# Exercise: a search through crystals of three elements for a chosen effective electron mass

Here we search for an effective electron mass of 0.75 mₑ, within 0.04 mₑ, among 13 crystals of three elements. Candidates are calculated one at a time with PBEsol+D3(BJ) in GPAW 26.7.0. All calculations start from structures relaxed beforehand with r2SCAN+D3(BJ).

For each candidate, the minimum direct gap is known from earlier calculations, as shown in the table.

```
candidate	minimum direct gap (eV)
In4Se3S (P3m1)	0.4
Ga4Se3S (Cm)	1.0
SiSeS (P3m1)	1.5
BiTeI (P3m1)	1.2
CdH2O2 (P-3m1)	2.0
Ga4Se3S (P3m1)	1.0
GaCuCl4 (P2/m)	0.7
AsPO4 (Pnma)	4.9
Ga3InSe4 (P2_1/m)	0.7
GaIn3S4 (P3m1)	0.7
SbI3Cl8 (P-1)	1.1
Al2TeSe (P-6m2)	1.1
Ga3In5Se8 (P3m1)	0.4
```

To choose the next candidate, we use a trend seen in earlier results for crystals of three elements: those with a larger minimum direct gap mostly have a larger effective electron mass.

1. First we calculate GaIn3S4 and obtain 0.15 mₑ.
2. That is too low, so the next candidate should have a larger minimum direct gap: CdH2O2, with 2.0 eV. It gives 0.32 mₑ.
3. The value is too low, so we choose AsPO4, which has a larger minimum direct gap of 4.9 eV. The calculation gives 1.16 mₑ.

The search ends here without a hit. The rule that guided it, combined with what we computed, points to a minimum direct gap somewhere from 2.0 eV to 4.9 eV. There is no untried candidate in that interval, so we stop. For the record, the closest result was the one for AsPO4, at 1.16 mₑ.